The biaxial strain in its plane at which the ionisation energy of Sb2Te3 (single layer) reaches 5.098 eV, within 0.020 eV, is determined from HSE03 calculations performed with VASP. The crystal structures had been relaxed beforehand with PBEsol. Only the settings 0, +1.5, +3 and +6 % were accessible to the calculations.

The first run, at +3 %, gives 5.312 eV.

As this value lies above the target and the direction of change is not yet known, a second run is performed at +1.5 %, giving 5.205 eV.

From a straight line through the two most recent results, the target is expected at about 0.0 %. At 0 %, the nearest available setting, 5.101 eV is obtained.

The result falls within the tolerance, and the search was terminated at this point.